Question: which of 10 crystals of space group Pm-3m reaches an elastic constant C11 of 94 GPa, within 10 GPa? I compute candidates one by one using PET-OMat-S in UPET 0.3.1. For each candidate, the mean nearest-neighbour distance is already known from earlier calculations:

```json
[
  {"candidate": "ZnIn3Se3S", "mean nearest-neighbour distance (Å)": 2.869},
  {"candidate": "Mn3GaC", "mean nearest-neighbour distance (Å)": 2.059},
  {"candidate": "CdSn3Te4", "mean nearest-neighbour distance (Å)": 3.169},
  {"candidate": "GaCo3N", "mean nearest-neighbour distance (Å)": 2.030},
  {"candidate": "CdIr3N", "mean nearest-neighbour distance (Å)": 2.247},
  {"candidate": "Zn4TeSe3", "mean nearest-neighbour distance (Å)": 2.748},
  {"candidate": "CdCu3O4", "mean nearest-neighbour distance (Å)": 2.211},
  {"candidate": "NbO", "mean nearest-neighbour distance (Å)": 2.131},
  {"candidate": "HgIr3N", "mean nearest-neighbour distance (Å)": 2.256},
  {"candidate": "ZnIr3N", "mean nearest-neighbour distance (Å)": 2.209}
]
```

Earlier results for crystals of space group Pm-3m show that those with a larger mean nearest-neighbour distance mostly have a lower elastic constant C11. I use this to guide the choice.

My first run is for HgIr3N. The elastic constant C11 is 293 GPa. Too high. I pick ZnIn3Se3S, with a larger mean nearest-neighbour distance of 2.869 Å, and get 79 GPa. Fitting a straight line to the last two results gives a mean nearest-neighbour distance of about 2.826 Å. The nearest candidate left is Zn4TeSe3, at 2.748 Å, which gives 97 GPa. This crystal fits the requirement. Search complete.